We searched 15 crystals that contain gallium for one with a minimum direct gap of 0.95 eV, within 0.10 eV. Each candidate was calculated in turn with LAK in VASP. The crystal structures had been relaxed beforehand with PBEsol.

The mean atomic mass of each candidate is known and given in the table.

\begin{tabular}{lr}
\hline
candidate & mean atomic mass (u) \\
\hline
AlGa3AsP3 (R3m) & 50.5 \\
Y3ScGa4In4N12 (P3m1) & 50.7 \\
GaInSb2 (P-4m2) & 107.0 \\
AlGaSbAs (Pmm2) & 73.3 \\
Ga4As3P (R3m) & 66.8 \\
AlGa2InO6 (R3) & 37.7 \\
GaIn2P3 (P3m1) & 65.4 \\
ScGaN2 (R-3m) & 35.7 \\
AlGaIn2SbAs3 (Pmm2) & 84.1 \\
Al2Ga4SbP5 (Pm) & 50.8 \\
GaSb2N3 (Cm) & 59.2 \\
VGaC2 (R3m) & 36.2 \\
Ga2AgAuO4 (P-6m2) & 63.5 \\
BaGaBH2O3 (P6\_3/m) & 33.5 \\
InGaZnO4 (R3m) & 44.8 \\
\hline
\end{tabular}

The choice of candidates followed a trend from earlier results for crystals that contain gallium. In these, the minimum direct gap mostly falls as the mean atomic mass rises. We began with Al2Ga4SbP5, which gives 1.27 eV. The value is too high. The next candidate, GaSb2N3, has a higher mean atomic mass of 59.2 u and gives 1.25 eV. The result exceeds the target. GaIn2P3, with its higher mean atomic mass of 65.4 u, gives 1.45 eV. The result for GaIn2P3 moved away from the target, against the rule of thumb. The mean atomic mass is not all that counts. To lower the result, we chose AlGaSbAs, whose mean atomic mass is higher (73.3 u). This gives 0.99 eV. It is therefore the crystal we were looking for. The search took four runs.